To pin down the strain along [010] under uniaxial stress at which Li5PS4Cl2 (Amm2) had a band gap of 2.50 eV, within 0.01 eV, a series of PBEsol runs was made in VASP. Only a fixed set of settings was available for the simulations: -4.5, -3, -1.5 and 0 %.

The initial run was made at -1.5 % and gave 2.57 eV. The value was above the target, but one run gave no direction, so the next was made at 0 %, giving 2.63 eV. The last two runs, joined by a straight line, pointed to roughly -3.2 %. At -3 %, the closest setting on offer, the result was 2.50 eV. That settled it. The result lay within the tolerance, and three runs had been enough.